Which of the crystals of space group P2 has the wanted band gap

We want to find, among 10 crystals of space group P2, a crystal whose band gap is 1.91 eV, allowing 0.10 eV. The band gap is calculated for one candidate after another with PBEsol in VASP. From earlier calculations we already know the volume per atom of every candidate. They are collected here.

```
candidate	volume per atom (Å³)
Si2GeSnSe8	29.8
ZrTiWSi6	14.4
Mg3ZnBe2Cd2S8	20.2
Si10GeSn5	24.2
NiAuSn6Bi2	24.6
TaNbBi2O8	13.1
AlInAg2W4O16	12.0
AlW3Mo4	15.4
ZnCdW2O8	11.8
Li6BiAsO8	9.3
```

For crystals of space group P2, earlier results suggest that where the volume per atom is larger, the band gap is mostly smaller. That points us toward the next candidate.

First we calculate AlW3Mo4 and obtain 0.00 eV. The result falls short of the target. Next comes Li6BiAsO8, with a smaller volume per atom of 9.3 Å³, and it gives 1.99 eV. So this is the crystal in question, and no further candidates need to be checked.